Selecting among crystals that contain palladium by maximum atomic spin moment

Among 8 crystals that contain palladium, one is to be found whose maximum atomic spin moment equals 0.624 μB within a tolerance of 0.090 μB. The candidates are calculated one after another, with WC in FLEUR. Before the values were computed, the structures were relaxed with PBE.

For each candidate, the density of states near the Fermi level has been calculated previously. These values are collected in the table.

| candidate | DOS within 0.2 eV of the Fermi level (states/eV per atom) |
|---|---|
| Fe3Co2Pd5 (C2/m) | 0.909 |
| Ni2PdPt (Pmmm) | 1.544 |
| Fe2Ni2PdIr3 (Pmm2) | 1.057 |
| Ti6PdPt (P4/mmm) | 1.627 |
| Fe4Co3Pd (Cmmm) | 0.996 |
| Fe2CoPd (R3m) | 0.911 |
| Fe2Co3Ni2Pd (Pmm2) | 0.787 |
| MnPd3 (I4/mmm) | 0.896 |

Earlier results for crystals that contain palladium show that those with a higher density of states near the Fermi level mostly have a smaller maximum atomic spin moment. This is used to guide the choice of the next candidate. A first calculation is made for Fe4Co3Pd, giving 2.831 μB. As the result is too high, Ni2PdPt is taken next, its density of states near the Fermi level of 1.544 states/eV per atom being higher. The calculation gives 0.778 μB. Drawing a straight line through the two most recent results places the target near a density of states near the Fermi level of 1.585 states/eV per atom. The candidate closest to this is Ti6PdPt (1.627 states/eV per atom), which yields 0.569 μB. This result is within the tolerance of the target, so the search among the crystals is complete.